From a pool of 9 films with (100) faces that contain oxygen, one candidate at a time is calculated with r2SCAN in the unnamed code, with the goal of finding an ionisation energy of 7.927 eV to within 0.200 eV. The candidates are listed below together with their band gap, as obtained in earlier calculations.

```
candidate        crystal structure    film  band gap (eV)
PbO2(100)                     Pbcn  10.1 Å           0.47
TiWO5(100)                  Pmn2_1   9.5 Å           1.51
NbAlO4(100)                   P2_1   4.9 Å           3.59
SiO2(100)                   rutile   8.4 Å           5.61
ScTaO4(100)                   Cmmm   6.7 Å           1.79
Hf2N2O(100)                   C2/m   4.4 Å           1.94
LaTaSiGeO8(100)              I-4m2  10.4 Å           3.04
LaBiTeO2(100)                 I4mm   6.1 Å           0.41
GeO2(100)                   rutile   4.4 Å           3.37
```

Previous results for films with (100) faces that contain oxygen reveal a positive correlation: those with a larger band gap mostly exhibit a higher ionisation energy. This informs the order of evaluation. For the first candidate, TiWO5(100), the calculated ionisation energy is 6.846 eV. As this falls short of the target, a crystal with a larger band gap is chosen next: LaTaSiGeO8(100), with 3.04 eV, which gives 7.137 eV. The result is below the target, so NbAlO4(100), with a larger band gap of 3.59 eV, is calculated next and gives 7.943 eV. This crystal therefore meets the criterion of 7.927 eV, and the search concludes after three runs.